The task is to identify which of 8 sheets that contain vanadium has a net spin moment per atom of 0.11 μB within 0.01 μB. Candidates are calculated one after another with r2SCAN+rVV10, using VASP. The crystal structures were relaxed beforehand with PBE+D3(BJ). For each candidate, the density of states near the Fermi level has been obtained in earlier calculations. These values are collected in the table below.

```
candidate          form  DOS within 0.2 eV of the Fermi level (states/eV per atom)
VSn2S6     single layer                                                        0.1
VSnSe4     single layer                                                        0.4
V2CO2          3 layers                                                        0.5
VPBr           2 layers                                                        0.5
VTe2       single layer                                                        0.5
VSnSeS3        2 layers                                                        0.4
HfVSe4         2 layers                                                        0.3
HfVS4      single layer                                                        0.3
```

In earlier results for sheets that contain vanadium, the density of states near the Fermi level and the net spin moment per atom mostly increase together. This relation, limited to sheets that contain vanadium, served as a guide in the search.

A first calculation is performed for V2CO2 and yields a net spin moment per atom of 0.36 μB. As the value exceeds the target, a candidate with a lower density of states near the Fermi level is chosen, namely HfVSe4 (0.3 states/eV per atom), which yields 0.19 μB. A crystal with a lower density of states near the Fermi level is required because the result lies above the target. VSn2S6, with a density of states near the Fermi level of 0.1 states/eV per atom, is calculated next and gives 0.11 μB. This crystal is thus the one sought, and no further candidates were calculated. In total, three runs were made.